### Reaching a set density in LiCdPO4 (I-4) by changing the biaxial strain in the (110) plane

Target: a density of 3.666 g/cm³ for LiCdPO4 (I-4), with a tolerance of 0.006 g/cm³. We vary the biaxial strain in the (110) plane and calculate each case with MACE-MPA-0 in MACE 0.3.16. The available runs are at -1.6, -0.8, 0, +0.8 and +1.6 % only.

The first calculation is at 0 %, and it gives 3.680 g/cm³.

We are too high at the moment. We know that stretching a crystal usually lowers its density. That points to +1.6 %, which gives 3.621 g/cm³.

The runs at 0 % and +1.6 % enclose the target. A run at +0.8 %, between them, gives 3.650 g/cm³.

0 % and +0.8 % are neighbouring settings, and the target of 3.666 g/cm³ lies between their results. Neither result is within the tolerance, though. The closer one is 0 %, at 3.680 g/cm³. A straight line between the two results reaches 3.666 g/cm³ at about +0.37 %.